Using PBE in VASP 6.6.1, we calculate the volume per atom of 11 crystals that contain cobalt one at a time until one reaches 13.43 Å³, within 0.20 Å³. For every candidate, the mean atomic mass is known in advance and is given in the following table.

\begin{tabular}{lr}
\hline
candidate & mean atomic mass (u) \\
\hline
Co3NiCu4 (P4/mmm) & 61.2 \\
V4CoNiPt2 (Pm) & 88.9 \\
AlCoCuIr (F-43m) & 85.4 \\
Co3NiSi8 (Cmmm) & 38.3 \\
Mn2Co3Ni3 (P4mm) & 57.8 \\
CoRuSn2 (P2\_1) & 99.4 \\
YCo4C (P6/mmm) & 56.1 \\
Nd3Co13B2 (P6/mmm) & 67.8 \\
Er6CrGaCo (Immm) & 131.6 \\
Sm3Co2B6 (P6\_3/m) & 57.6 \\
CoAuSi2 (Pmn2\_1) & 78.0 \\
\hline
\end{tabular}

The choice of candidates is guided by earlier results for crystals that contain cobalt, in which a higher mean atomic mass usually came with a larger volume per atom. We begin with Co3NiSi8, for which the calculation gives 12.89 Å³. This is too low, so a crystal with a higher mean atomic mass is chosen next: YCo4C, with a mean atomic mass of 56.1 u. It gives 12.05 Å³. For YCo4C, the value moved the wrong way despite its mean atomic mass, which shows that other factors play a part. The search goes on. Since the value is too low, we move to a crystal with a higher mean atomic mass, namely Nd3Co13B2 at 67.8 u. Its result is 13.28 Å³. Since this result falls within the tolerance, this is the crystal that was sought, found after three runs.